Among 9 crystals of space group Immm, a crystal with a density of 8.67 g/cm³ within 0.20 g/cm³ is sought. The density is obtained for one candidate after another from r2SCAN+D3(BJ) calculations in the unnamed code. Known values of the mean atomic mass for the candidates are as follows.

| candidate | mean atomic mass (u) |
|---|---|
| TiNb2N3 | 45.9 |
| Ti3SnO8 | 32.5 |
| Mg3RuC4 | 27.8 |
| Zr3HfO8 | 48.3 |
| Hf3TiO8 | 59.3 |
| KNa2Cl3 | 31.9 |
| Hf3SnO8 | 65.2 |
| Zr3SnO8 | 43.4 |
| HfTi3O8 | 37.5 |

The selection relies on a trend seen in earlier results for crystals of space group Immm: those with a higher mean atomic mass mostly have a higher density.

1. The search begins with Zr3HfO8. Its density is calculated as 6.32 g/cm³.
2. To raise the result, the next crystal has a higher mean atomic mass: Hf3SnO8, at 65.2 u. Its calculation gives 8.73 g/cm³.

This crystal meets the target of 8.67 g/cm³ within the tolerance and is the one sought.